Choosing from crystals of four elements on the basis of band gap

Which of 12 crystals of four elements has a band gap of 1.8 eV, within 0.1 eV? The band gap is calculated for one candidate at a time with PBE in CP2K. The geometries were taken from an earlier relaxation with r2SCAN.

Each candidate's mean atomic mass, known beforehand, is given in the table below.

```
candidate    structure  mean atomic mass (u)
SrSn2PbO6       P4/mmm                    63
LuAlGa2O6           Cm                    44
ZrTaNb2Si8        C222                    57
HfSi2GeO8           P2                    36
SrAl2B2O7          R32                    23
Hf2TaNbC4         C2/m                    85
ScAl2InO6           R3                    31
ZrTiSiGe          Pmm2                    60
Ga4SbAsP2          R3m                    67
YSc4AlN6          C2/m                    32
Ba3ZrTi2O9        P4mm                    50
AlGa3Sb2As2       Pmm2                    79
```

In earlier results for crystals of four elements, those with a higher mean atomic mass have mostly shown a smaller band gap. The search makes use of this.

Starting with ZrTiSiGe, one obtains 0.0 eV.

The value lies below the target, so HfSi2GeO8, whose mean atomic mass of 36 u is lower, is calculated next, giving 3.7 eV.

A straight line through the last two results puts the target at a mean atomic mass of about 48 u. Of the candidates left, Ba3ZrTi2O9 comes nearest (50 u), and it gives 1.8 eV.

As the value meets the target of 1.8 eV within the tolerance, the search ends with this crystal.